## Finding the shear strain between [001] and [110] that gives Al4Sb3P (P-4m2) a target minimum direct gap

This section searches for the shear strain between [001] and [110] at which Al4Sb3P (P-4m2) has a minimum direct gap of 0.74 eV, within 0.01 eV. The runs use PBE+D3(BJ) in Quantum ESPRESSO. All structures were first relaxed with PBEsol, and these relaxed structures were used here. No values are stored for settings other than 0, +1.5, +3 and +4.5 %.

Starting at 0 % gives a value of 0.81 eV.

With the first run at an extreme setting and a result above the target, there is no room to go further out. The search continues with +3 % and obtains 0.74 eV.

That result is close enough to 0.74 eV, and the search stops after two runs.